Aim: the number of layers that brings the minimum direct gap of WSe2 (R3m) to 1.39 eV, within 0.01 eV. Method: rev-vdW-DF2 in VASP 6.6.1. The protocol allows runs at 1, 2, 3 and 5 layers and at no other settings.

My first calculation is at 1 layer, with a result of 1.62 eV. Because the starting setting was already at the edge of the range and its result was too high, the search can only move in one direction. I take 3 layers and obtain 1.50 eV. The last change was correct in direction but insufficient. The run at 5 layers gives 1.39 eV. The target of 1.39 eV is reached at 5 layers, with 1.39 eV. This concludes the search after three runs.